**Matching a target elastic constant C11 within crystals of three elements**

The aim was to identify which of 14 crystals of three elements had an elastic constant C11 of 205.86 GPa within 20.00 GPa. Candidates were calculated one after the other with r2SCAN in the unnamed plane-wave code.

Values of the mean nearest-neighbour distance from earlier calculations were available for all candidates and are given below.

| candidate | mean nearest-neighbour distance (Å) |
|---|---|
| TiAlPt2 (P4mm) | 2.583 |
| TaCo2Rh (P4/mmm) | 2.611 |
| W3P2C (R32) | 2.349 |
| Ni3Cu3Sn2 (P-6m2) | 2.569 |
| HfTa2C3 (P-3m1) | 2.249 |
| NaGaTe2 (I4/mcm) | 2.845 |
| TiNiO3 (R-3) | 1.900 |
| WMoC (I-4m2) | 2.080 |
| ZrCoP2 (P4/nmm) | 2.426 |
| ZrVC2 (P4/mmm) | 2.205 |
| ZrGeTe (P4/nmm) | 2.868 |
| Ga4PN3 (P-43m) | 2.034 |
| In4CoPd (P4/mmm) | 2.687 |
| AlCu5Au2 (I4/mmm) | 2.551 |

Among crystals of three elements, a larger mean nearest-neighbour distance had mostly gone with a lower elastic constant C11 in earlier results, and this was used to select the next candidate.

First, 245.86 GPa was obtained for AlCu5Au2.

The value lay above the target, and the search moved to a larger mean nearest-neighbour distance. The candidate TiAlPt2, with a mean nearest-neighbour distance of 2.583 Å, gave 203.98 GPa.

The result met the target of 205.86 GPa within the tolerance, and this crystal was taken as the one sought.